The goal is a density of 14.8 g/cm³, within 0.1 g/cm³, for TaC (rock salt). The setting to adjust is the biaxial strain in the (001) plane, and each run uses r2SCAN in the unnamed plane-wave code. Runs can only be set up at the following settings: -1.6, -0.8, 0, +0.8 and +1.6 %.

Starting at 0 %, the result is 14.4 g/cm³.

So far the result is too low, and it is known that stretching a crystal usually lowers its density. The search therefore continues with -0.8 % and obtains 14.6 g/cm³.

A straight line through the last two runs reaches the target at about -1.60 %. The nearest available setting is -1.6 %, which gives 14.8 g/cm³.

This result lies within the tolerance, and the search ends here.